The aim of this search is to find the biaxial strain in the (100) plane at which the strain normal to the plane of W2Si3Ge (Amm2) reaches 1.109 %, within 0.100 %. Each setting is checked by a calculation with PBE in CP2K. Calculations are limited to a fixed set of settings, namely -3, -1.5, +1.5 and +3 %.

The first run, at +3 %, gives -1.012 %. The value obtained so far is too low. Because a crystal that is stretched in a plane usually gets thinner across it, the search moves to +1.5 %, which gives -0.510 %. A linear estimate based on the last two runs gives about -3.3 %, and the run at the nearest available setting, -3 %, results in 1.063 %. With this, the target of 1.109 % is met within the tolerance, and no further runs are needed.